## Locating the pressure that gives Al4CuPt (Cmmm) a chosen lattice parameter c

This brief seeks the pressure that brings the lattice parameter c of Al4CuPt (Cmmm) to 4.15 Å within 0.01 Å, using PET-MAD-S 1.6 in UPET 0.3.1. No settings other than 0, 3, 6, 9 and 12 GPa are available for calculation.

The first run, at 0 GPa, gives 4.18 Å. Because pressure usually shortens the lattice parameters, a value that is too high points towards 3 GPa. That setting yields 4.15 Å. That is close enough to 4.15 Å, and the search finishes here.